### Adjusting the share of Cs replaced by Rb to obtain the required volume per atom in Cs4PbCl6 (R-3c)

Using VASP 6.6.1 with PBE, a series of runs is made to locate the share of Cs replaced by Rb at which the volume per atom of Cs4PbCl6 (R-3c) matches 40.13 Å³ to within 0.20 Å³. The available runs are restricted to 0, 12.5, 62.5, 75 and 100 %.

The first run, at 75 %, gives 36.62 Å³. That is too low, but which way to go is not yet known from one run. A trial at 12.5 % gives 39.63 Å³.

A straight line through the last two runs reaches the target at about 2 %. The nearest available setting is 0 %, which gives 40.12 Å³. The target is reached to within tolerance, and the search ends.